Searching crystals that contain scandium for a target effective electron mass

Which of these 10 crystals that contain scandium reaches an effective electron mass of 0.714 mₑ, to within 0.030 mₑ? To find out, we run PBE calculations in Quantum ESPRESSO 7.5, one crystal after another.

Each candidate's band gap is known from previous calculations and is listed below.

| candidate | band gap (eV) |
|---|---|
| ScGaInN3 (I4mm) | 0.74 |
| ScGaSi2O7 (C2) | 4.01 |
| ScTi2AuO6 (I-42m) | 0.65 |
| Sc2TiGeO7 (Cmc2_1) | 3.09 |
| Sc3AlGa2N6 (Cm) | 2.42 |
| LaYSc2O6 (P-3m1) | 3.26 |
| La2YScO6 (P-3m1) | 1.92 |
| ScGa3Cu4O8 (P-3m1) | 0.80 |
| CuScO2 (R-3m) | 2.22 |
| LaScO3 (P3m1) | 3.49 |

Previous results for crystals that contain scandium show effective electron mass mostly increasing with band gap, so the candidates are chosen with that in mind. To begin, we calculate Sc2TiGeO7 and obtain 2.436 mₑ. Above target. Going to a smaller band gap, we calculate ScTi2AuO6 (0.65 eV) and get 0.517 mₑ. A straight line through the last two results puts the target at a band gap of about 0.90 eV. Of the candidates left, ScGa3Cu4O8 comes nearest with 0.80 eV, and it gives 0.502 mₑ. The rule of thumb did not hold for ScGa3Cu4O8, whose result moved away from the target. So band gap alone does not decide it. We need to go up, so we try La2YScO6, whose band gap of 1.92 eV is larger. The calculation gives 0.524 mₑ. The result is below the target. Next is CuScO2, whose band gap is larger at 2.22 eV, and it comes out at 0.717 mₑ. Since the value is within the tolerance, this is the crystal the search was meant to find.